Target shear modulus among crystals of three elements

Among 13 crystals of three elements, we search for one with a shear modulus of 36.30 GPa, within 3.00 GPa. Candidates are calculated one at a time with PBE in the unnamed plane-wave code.

Earlier calculations give the mean nearest-neighbour distance of each candidate, listed below.

\begin{tabular}{lrr}
\hline
candidate & structure & mean nearest-neighbour distance (Å) \\
\hline
YNbO4 & P2\_1 & 2.02 \\
LiMgP & P-62m & 2.56 \\
SiPb3Se & P3m1 & 2.88 \\
VBO3 & R-3c & 1.52 \\
FeCo2Si & Heusler & 2.44 \\
LiSbS3 & R3c & 2.51 \\
Mn2AlGa & Pmmm & 2.63 \\
LaAg3Si2 & P6/mmm & 2.77 \\
GaInAs2 & P-4m2 & 2.55 \\
Sn3PbO8 & Cmmm & 2.10 \\
GeSnN2 & R-3m & 2.32 \\
Sn2AsP & P4/mmm & 2.85 \\
TaFeSb & half-Heusler & 2.58 \\
\hline
\end{tabular}

Among crystals of three elements, a larger mean nearest-neighbour distance has mostly gone with a lower shear modulus in earlier results. The search uses this as a guide.

The first candidate is GeSnN2, with a shear modulus of 67.65 GPa.

The value is above the target. A candidate with a larger mean nearest-neighbour distance, Mn2AlGa at 2.63 Å, gives 76.38 GPa.

Mn2AlGa takes the result further from the target, contrary to expectation from its mean nearest-neighbour distance. Other factors matter, and the search continues. Since the value exceeds the target, SiPb3Se follows, with a larger mean nearest-neighbour distance (2.88 Å) and a result of 5.94 GPa.

Linear estimation from the last two results suggests a mean nearest-neighbour distance near 2.77 Å. Among the remaining crystals, LaAg3Si2 with 2.77 Å is closest and gives 34.83 GPa.

With the target of 36.30 GPa met within tolerance, this crystal ends the search. In total, four runs were made.